The question is which of these 11 crystals of four elements has a formation energy of -2.682 eV/atom, within 0.100 eV/atom. The formation energy is calculated with r2SCAN in the unnamed plane-wave code, one candidate at a time.

The table lists the mean nearest-neighbour distance for each candidate, as obtained in earlier calculations.

```
candidate    structure  mean nearest-neighbour distance (Å)
HfTiPb2O6         I4/m                                 2.12
MgZrInNi2         Cmmm                                 2.59
TaSbP4O10           Pc                                 1.66
ZrHfTa2O8         Pmmm                                 2.05
Hf2TiVO8            Cm                                 1.89
SrCaMg2O8          P-1                                 1.73
Ca4MgGe4Pb3      P-43m                                 3.02
Ti3Cd2Ni3Si       Amm2                                 2.45
KLuZr2O6          Pmm2                                 2.09
BaMgTi2O6          R3m                                 1.96
AlGa2In2Sb5        R3m                                 2.71
```

The choice follows a trend seen in earlier results for crystals of four elements: those with a larger mean nearest-neighbour distance mostly have a higher formation energy as well.

1. Starting with ZrHfTa2O8, the calculated formation energy is -3.207 eV/atom.
2. Too low. The next candidate is HfTiPb2O6, whose mean nearest-neighbour distance is larger at 2.12 Å, and it gives -2.631 eV/atom.

With this result inside the tolerance, the search is complete after two runs.